**Screening crystals that contain tellurium for a target density**

One candidate at a time, the density of 14 crystals that contain tellurium is calculated with vdW-DF-cx in SIESTA until one lies within 0.1 g/cm³ of 9.3 g/cm³.

Known in advance, the mean atomic mass of the candidates is shown below.

```
candidate    structure  mean atomic mass (u)
PtWTe2Se2           Pm                 132.0
Sb2Te2Se           R3m                 115.5
Mg2Cd3Te4Se        R3m                  97.5
MoTeSe           P-3m1                 100.8
Pb4Sb2Te2S5       R-3m                 114.4
MgZnTeSe           R3m                  74.1
ScGe2SbTe5        P3m1                 105.6
CaY2Te2Se2        P2/m                  90.1
Zn5TeSeS3         Imm2                  63.0
VPtTe2S2          P2/m                  94.2
NbTe4           P4/mcc                 120.7
GeBi2Te4          R-3m                 143.0
NbWTeS3           Pmm2                  83.4
Al2TeS          P4/mmm                  53.4
```

Earlier results for crystals that contain tellurium show that those with a higher mean atomic mass mostly have a higher density, and this guides the choice.

1. The search opens with Zn5TeSeS3, which gives 4.7 g/cm³.
2. Since the result is below the target, the next candidate has a higher mean atomic mass. The choice is PtWTe2Se2 (132.0 u), which gives 9.3 g/cm³.

Here the search stops, since this crystal meets the target within the tolerance.